Finding the share of Mo replaced by In that gives Mo (bcc) the wanted bulk modulus

So, for Mo (bcc), we're looking for the share of Mo replaced by In where the bulk modulus comes out at 104.1 GPa, within 20.0 GPa. Each run is a PBE calculation in the unnamed code. Before guessing, remember that the setting can only be 0, 12.5, 50 and 87.5 %, because those are the runs we are able to do.

We start at 87.5 % and get 47.7 GPa. Because the first run used an extreme setting and undershot, every remaining candidate lies on the same side. Next up is 12.5 %, and it comes out at 230.9 GPa.

From a linear estimate based on the last two runs, the target should be near 64 %, so the next run is at 50 %, the nearest available, giving 146.4 GPa. Here the target, 104.1 GPa, is bracketed by 50 % and 87.5 %, and there is nothing available in between. Neither result is close enough. 50 % comes nearest, at 146.4 GPa. Interpolating linearly, the target would sit at roughly 66 %.